**Finding the strain along [001] under uniaxial stress at which InP (zinc blende) reaches a target transverse strain**

In this protocol the strain along [001] under uniaxial stress is varied until the transverse strain of InP (zinc blende), calculated with PBEsol in GPAW 26.7.0, matches 1.10 % within 0.10 %. Only the settings -3, -1.5, +1.5 and +3 % are admissible in the runs, which means that the search proceeds over these values alone.

The search opens with a run at +1.5 %, which gives -0.53 %. As the current result is too low and a crystal that is stretched in one direction usually shrinks across it, the search continues on the side this indicates, with -3 %. That run gives 1.11 %.

The result therefore agrees with the target of 1.10 % within the tolerance, and no further runs are needed. If the runs are interpolated, the setting at which the value is exactly 1.10 % comes to about -2.97 %.